Question: which of 8 crystals of space group P1 reaches a band gap of 0.8 eV, within 0.1 eV? I compute candidates one by one using LAK in VASP. Before these calculations, all structures were relaxed with PBE. Known values of the mean atomic mass for the candidates:

```
candidate     mean atomic mass (u)
Al2CuAgSe2S2                 55.93
Co2NiCu3Ir2                  93.95
Ta2Nb2As3P                  100.43
Si3GeC2S2O2                  27.70
ZrTi3O8                      30.23
TiSi2GeN4O2                  26.47
Ga6AsP4N                     52.60
AlGa2In3N6                   49.58
```

Earlier results for crystals of space group P1 show that those with a higher mean atomic mass mostly have a smaller band gap. I use this to guide the choice. The search begins with Co2NiCu3Ir2, with a band gap of 0.0 eV. Since the value falls short, I move to a lower mean atomic mass and choose Ga6AsP4N (52.60 u). The result is 0.8 eV. That puts it within the tolerance of the target, so this is the crystal sought, found after two runs.